# Locating a desired minimum direct gap among crystals that contain boron

The aim was to identify which of 12 crystals that contain boron had a minimum direct gap of 2.7 eV within 0.2 eV. Candidates were calculated one after the other with HSE06 in VASP. The geometries were taken from an earlier relaxation with r2SCAN. The table below gives the known mean atomic mass of each candidate.

| candidate | structure | mean atomic mass (u) |
|---|---|---|
| B2PN | Pmn2_1 | 16.7 |
| GaBAsP | R3m | 46.6 |
| B3P2N | Cmc2_1 | 18.1 |
| AlBN2 | R3m | 16.5 |
| AlB3N4 | P-43m | 14.4 |
| AlGaBN3 | P3m1 | 24.9 |
| GaBAsP | Pmm2 | 46.6 |
| GaBN2 | P3m1 | 27.1 |
| CuBO2 | P2_1/c | 26.6 |
| CuBS2 | I-42d | 34.6 |
| GaB2As2P | P3m1 | 45.4 |
| AlB2N3 | Imm2 | 15.1 |

Earlier results for crystals that contain boron showed that those with a higher mean atomic mass mostly had a smaller minimum direct gap. This trend guided the choice of candidates.

1. For AlBN2, calculated first, the minimum direct gap came out as 5.4 eV.
2. The result exceeded the target, so a candidate with a higher mean atomic mass was calculated next. For CuBS2, with 34.6 u, the result was 2.8 eV.

This crystal was accordingly the one sought, and no further candidates were examined after two runs.